## The electron affinity of films that contain aluminium and the search for a given value

Among 12 films that contain aluminium, I looked for one with an electron affinity of 3.8 eV, within 0.1 eV, calculating the electron affinity with LDA in CP2K 2026.2 for one candidate at a time. The calculations used crystal structures that had previously been relaxed with r2SCAN. From earlier calculations, the band gap of every candidate is already known. The values are as follows.

| candidate | crystal structure | film | band gap (eV) |
|---|---|---|---|
| Al3Ga2As5(11-20) | R3m | 6.0 Å | 0.35 |
| Al2GaInSbAs3(010) | Cm | 8.3 Å | 1.06 |
| AlGaInAs3(10-10) | P6_3mc | 10.6 Å | 0.77 |
| Sc4AlInN6(010) | C2/m | 14.0 Å | 0.55 |
| GaAlN2(100) | Pca2_1 | 8.2 Å | 2.12 |
| Cs3AlF6(110) | Fm-3m | 6.5 Å | 4.71 |
| AlInAs2(100) | Pmn2_1 | 8.3 Å | 1.25 |
| Al2Ga2GeO8(001) | C2/m | 22.9 Å | 1.44 |
| Al2InP3(100) | Imm2 | 7.9 Å | 1.45 |
| AlGa3PN3(010) | Cm | 8.3 Å | 1.19 |
| AlGaAsP(11-20) | P3m1 | 3.9 Å | 1.91 |
| Al2O3(100) | C2/m | 17.2 Å | 4.38 |

In earlier results for films that contain aluminium, the band gaps and electron affinities mostly move in opposite directions, a larger band gap going with a smaller electron affinity. I used this when choosing among the candidates.

The search began with Al2O3(100), which gave 2.7 eV.

This value is too low. A smaller band gap was called for, so I chose GaAlN2(100), at 2.12 eV, which gave 3.8 eV.

The search can stop here, as this crystal matches the target value, 3.8 eV.